The question here is which share of S replaced by Te brings the band gap of AgCSN (R3m) to 3.0 eV within 0.1 eV, and we address it with HSE06 in the unnamed code. Only the settings 0, 33.3, 66.7 and 100 % were available for the calculations, and any answer must be drawn from them.

Starting at 33.3 %, the calculation returns 3.2 eV.

Since the value is too high and one point gives no direction, we try 0 % next, which yields 3.4 eV.

Drawing a straight line through the last two results places the target near 67 %. The run at 66.7 %, the nearest possible setting, gives 3.0 eV.

After three runs, the setting 66.7 % gives 3.0 eV, which meets the target of 3.0 eV.

For reference, the runs discussed so far are gathered below in the sequence in which they were performed.

| share replaced (%) | band gap (eV) |
|---|---|
| 33.3 | 3.2 |
| 0 | 3.4 |
| 66.7 | 3.0 |